Matching a band gap specification within crystals that contain zinc

To find which of 15 crystals that contain zinc reaches a band gap of 1.98 eV (within 0.20 eV), candidates were run one by one with HSEsol in the unnamed code. Prior to the calculations, each structure was relaxed with PBEsol.

Listed below is the mean atomic mass of each candidate, known in advance.

| candidate | structure | mean atomic mass (u) |
|---|---|---|
| Mg3Zn2CdSe6 | P31m | 65.8 |
| Zn3Be2SeS4 | R3m | 42.1 |
| K2ZnPbAs2 | P-6m2 | 83.4 |
| Mg3Zn2CdTe6 | P31m | 90.1 |
| Zn2CdTe3 | I-4m2 | 104.3 |
| MgZnO2 | Pmn2_1 | 30.4 |
| Ca5Zn2O7 | C2/m | 31.7 |
| ZnSnP2 | I-42d | 61.5 |
| Mg3Zn2O5 | I4/mmm | 28.4 |
| CdZnS2 | P-4m2 | 60.5 |
| Zn5Se2S3 | C2 | 58.1 |
| Zn2Sn3S5 | I4/mmm | 64.7 |
| Zn3BN3 | P4/mmm | 35.6 |
| MgZn3Cd2O6 | Cm | 45.1 |
| Zn3HgTeS3 | Cm | 77.6 |

Within crystals that contain zinc, the mean atomic mass and the band gap have tended to move in opposite directions: those with a higher mean atomic mass mostly have a smaller band gap. This informs the choice.

The first candidate is Zn2Sn3S5, and its band gap comes out as 0.00 eV. Since the result falls short, Ca5Zn2O7 is chosen for its lower mean atomic mass of 31.7 u. Result: 4.62 eV. A straight line through the last two results puts the target at a mean atomic mass of about 50.6 u. Of the remaining candidates, MgZn3Cd2O6 comes nearest (45.1 u), and it gives 1.99 eV. This is the crystal the search was looking for, so it ends here.